Calculations with PBE, run in CP2K 2026.2, are used to locate the pressure at which the lattice parameter c of Hf2SnPbO6 (P4/mmm) comes to 8.162 Å, with a tolerance of 0.007 Å. Calculations are available at 0, 3, 6 and 9 GPa and at no other settings.

The first run, at 0 GPa, gives 8.256 Å.

The value so far is too high. Since pressure usually shortens the lattice parameters, the next setting is 6 GPa, which gives 8.166 Å. With this result inside the tolerance, the search stops here, having taken two runs.